Maximum zone-centre phonon frequency without LO shift among crystals of space group I-4m2

Problem: find one of 10 crystals of space group I-4m2 with a maximum zone-centre phonon frequency without LO shift of 794.57 cm⁻¹, allowing 20.00 cm⁻¹. Calculations use SevenNet-l3i5 in SevenNet, one candidate at a time. The table lists the known mean atomic mass of every candidate.

```
candidate	mean atomic mass (u)
YTaSi2O8	38
TaAlSi2O8	33
HfCoNiSi2	70
LaNb2InO7	50
ScTaSi2O8	34
HfSi2GeO8	36
LaTaSi2O8	42
AlCuAg2	77
Sc3Ti2N3O4	28
ZrHfGe2O8	45
```

The choice is guided by a trend seen in earlier results for crystals of space group I-4m2: a higher mean atomic mass mostly comes with a lower maximum zone-centre phonon frequency without LO shift. The first candidate is YTaSi2O8. Its maximum zone-centre phonon frequency without LO shift comes out as 1036.13 cm⁻¹. The value exceeds the target, so the choice moves to a higher mean atomic mass. LaNb2InO7 (50 u) gives 805.04 cm⁻¹. This crystal is the one sought, and the search ends.